Among 9 crystals that contain silver, one is to be found whose elastic constant C33 equals 232.47 GPa within a tolerance of 7.00 GPa. The candidates are calculated one after another, with PET-OMat-S in UPET.

Earlier calculations provide the formation energy for every candidate, as given in the following table.

```
candidate         formation energy (eV/atom)
CuAgRh (P3m1)                         0.1383
GaAg3Pd3Sb (R3m)                     -0.1415
Ag2PtIr (P4/mmm)                      0.3057
AgPtSn2 (P-3m1)                      -0.2844
Al2NiAgRu (I4mm)                     -0.4233
La2ZnAg (P4/mmm)                     -0.3059
Co5NiAg6 (P3m1)                       0.2940
CuAgPt (P3m1)                        -0.0494
In4CuAg (I422)                        0.0053
```

The selection is guided by earlier results for crystals that contain silver, in which a higher formation energy mostly accompanies a higher elastic constant C33. GaAg3Pd3Sb is calculated first. The result is 163.20 GPa. A value below the target calls for a crystal with a higher formation energy. The choice falls on CuAgRh (0.1383 eV/atom), which yields 235.78 GPa. The crystal sought has thus been found, after two runs.